### Search over biaxial strain in the (0001) plane for a target in-plane stress of Ge3Sn (R3m)

Calculations with PBEsol in VASP 6.6.1 were used to find the biaxial strain in the (0001) plane giving Ge3Sn (R3m) an in-plane stress of 1.28 GPa, within 0.10 GPa. Runs were possible only at the following settings: -1, -0.5, +0.5 and +1 %.

The run at −0.5 % came first and gave −0.68 GPa.

So far the value had been too low. It is known that more stretching needs more tensile stress. On that basis +1 % was chosen next, and it gave 1.27 GPa.

This was close enough to 1.28 GPa, and the search was closed after two runs.